## Search over biaxial strain in the (001) plane for a wanted minimum direct gap in Bi4PClO4 (C2/m)

Runs with PBE in Quantum ESPRESSO 7.5 are to find the biaxial strain in the (001) plane at which the minimum direct gap of Bi4PClO4 (C2/m) is 0.42 eV, within 0.01 eV. Runs are possible only at -3, -2, -1 and 0 %.

Start at 0 %, giving 0.46 eV.

Too high at the first run, which used the outermost setting. The next run therefore uses -1 % and gives 0.42 eV. This lies within tolerance. No further runs are needed.